Calculations with WC, done in SIESTA 5.4.2, are used to find the strain along [010] under uniaxial stress at which the band gap of NaCO2 (P2_1/c) comes to 3.297 eV, within a tolerance of 0.004 eV. For reference, the available settings are -1, -0.5, 0, +0.5 and +1 %, and no others.

Starting at 0 %, the calculation gives 3.276 eV. The first value falls short of the target. A second run at +1 % shows the direction of change and gives 3.236 eV.

The last two points define a straight line that meets the target at about −0.53 %. At −0.5 %, the closest available setting, the value is 3.298 eV. The value is now close enough to 3.297 eV, and the search ends after three runs.

All runs described so far appear in the following table, in the order they were carried out.

```
strain (%)  band gap (eV)
0                   3.276
1                   3.236
−0.5                3.298
```